Screening films with (10-10) faces for a target surface energy

We look for a crystal with a surface energy of 1.512 J/m², within 0.100 J/m², among 13 films with (10-10) faces. Each candidate is calculated separately with PBEsol, using Quantum ESPRESSO 7.5.

Previous calculations supply the mean nearest-neighbour distance of all candidates, as shown in the table below.

| candidate | crystal structure | film | mean nearest-neighbour distance (Å) |
|---|---|---|---|
| TiNbAlC(10-10) | P-3m1 | 5.3 Å | 2.247 |
| HgS(10-10) | P6_3mc | 10.8 Å | 2.426 |
| NbC(10-10) | NiAs type | 10.7 Å | 2.180 |
| CrPdSb2(10-10) | P-3m1 | 14.1 Å | 2.697 |
| MnPdTe2(10-10) | P-3m1 | 7.1 Å | 2.722 |
| Cs3BrCl2(10-10) | P-3m1 | 8.6 Å | 3.220 |
| Tc(10-10) | hcp | 11.8 Å | 2.651 |
| YSc2N3(10-10) | P-3m1 | 8.5 Å | 2.090 |
| TiPdGe(10-10) | P-62m | 9.5 Å | 2.533 |
| LiCd(10-10) | R-3m | 3.5 Å | 2.836 |
| MgScPtSi(10-10) | P6_3mc | 11.2 Å | 2.556 |
| BN(10-10) | wurtzite | 8.8 Å | 1.497 |
| Ti2NbN3(10-10) | P-3m1 | 7.8 Å | 2.008 |

Among films with (10-10) faces, a larger mean nearest-neighbour distance has mostly gone together with a lower surface energy in earlier results, and the search uses this as a guide.

The first candidate is BN(10-10), and its surface energy comes out as 2.273 J/m².

To bring the value down toward the target, we move to a larger mean nearest-neighbour distance with Ti2NbN3(10-10), whose mean nearest-neighbour distance is 2.008 Å. Its result is 2.849 J/m².

Against the rule of thumb, Ti2NbN3(10-10) gave a value further from the target. The mean nearest-neighbour distance alone does not decide the outcome, and the search goes on. Since the last result is too high, MgScPtSi(10-10) is chosen next for its larger mean nearest-neighbour distance of 2.556 Å. The calculation gives 1.497 J/m².

This crystal is therefore the one that was looked for, and the search ends here.